Effective electron mass as the selection criterion among crystals that contain selenium

This search looked for an effective electron mass of 0.076 mₑ, within 0.010 mₑ, among 12 crystals that contain selenium. The effective electron mass was computed candidate by candidate with PBEsol in the unnamed code. The table below records the band gap of each candidate, taken from earlier calculations.

```
candidate      structure  band gap (eV)
GaAgSiSe4            I-4            1.6
ScAgSe2            I-42d            1.5
AlAgSiSe4            I-4            1.8
MgZnCd2Te2Se2         P1            1.0
BeCd4Te4Se           R3m            0.5
Y4Cu4Se3SO4         I4mm            1.4
Be2Cd2Te3Se           C2            1.5
ZnBe2Cd3Se6           P1            1.3
Mg2GaAgSe4         I-42m            1.3
Zn2SeO             P-4m2            0.4
Cd6SeS5               Cm            0.9
OsTeSe            Pmn2_1            0.5
```

Among crystals that contain selenium, a larger band gap had mostly gone with a larger effective electron mass in earlier results. The search used this as a guide, within crystals that contain selenium only. For Be2Cd2Te3Se, the first candidate, the result was 0.164 mₑ. Too high. A smaller band gap was sought, and ZnBe2Cd3Se6, at 1.3 eV, gave 0.120 mₑ. A straight line through the last two results put the target at a band gap of about 1.1 eV. Of the remaining candidates, MgZnCd2Te2Se2 came nearest (1.0 eV) and gave 0.095 mₑ. Linear estimate of the band gap at the target: about 0.8 eV. Nearest remaining candidate: Cd6SeS5 (0.9 eV). Result: 0.100 mₑ. Cd6SeS5 did not follow the rule of thumb: its result moved away from the target. Factors besides the band gap played a part, and further candidates were calculated. Since the value exceeded the target, OsTeSe was chosen for its smaller band gap of 0.5 eV. Its result was 0.374 mₑ. With OsTeSe the result moved away from the target, contrary to the rule of thumb. More than the band gap was involved, so the search went on. Since the value exceeded the target, Zn2SeO was chosen for its smaller band gap of 0.4 eV. Its result was 0.069 mₑ. The match was found here, after six runs.